Minimum direct gap target across crystals that contain gallium

Goal: among 11 crystals that contain gallium, find one with a minimum direct gap of 1.25 eV, within 0.10 eV. Minimum direct gap is calculated one candidate at a time with r2SCAN in VASP 6.6.1. For each candidate, volume per atom is already known from earlier calculations:

```
candidate          volume per atom (Å³)
AlGa2As3 (P6_3mc)                 22.81
Hf2NbGaO8 (I-4)                   10.63
Ga5InN6 (R3)                      12.07
LaGaO3 (R-3c)                     11.83
Ga2CdTe4 (I-4)                    32.81
GaBAs2 (Cm)                       18.04
GaIn4As5 (Cm)                     27.38
AlGa2Cu3O6 (C2/m)                 10.61
AlGa3Ag4Se8 (C2)                  24.78
Al2Ga5As4P3 (R3m)                 21.70
GaIn3As3P (Pm)                    26.28
```

The choice follows a trend seen before in crystals that contain gallium. A larger volume per atom there mostly means a smaller minimum direct gap. First candidate: GaIn4As5. Minimum direct gap: 0.15 eV. The result is below target, so Al2Ga5As4P3, with a smaller volume per atom of 21.70 Å³, is next. It gives 1.50 eV. Straight-line estimate for volume per atom: 22.75 Å³. Of the remaining crystals, AlGa2As3 (22.81 Å³) comes closest. Result 1.22 eV. This crystal is the one the search was looking for.